For HfS2 (single layer), the question is which share of S replaced by Se gives an ionisation energy of 7.516 eV within 0.040 eV. It is answered with HSE06@PBE calculations, run in GPAW 26.7.0. Before these calculations, the structures were relaxed with PBEsol. Runs are possible at 0, 16.7, 83.3 and 100 %, and not at any setting in between.

A first run is made at 83.3 %. It gives 6.883 eV. This lies below the target. To see which way the value moves, a second run is made at 16.7 %, which gives 7.383 eV. That step was in the right direction but too small, and the next run is at 0 %. It yields 7.538 eV. Since this falls within the tolerance, the search is complete after three runs.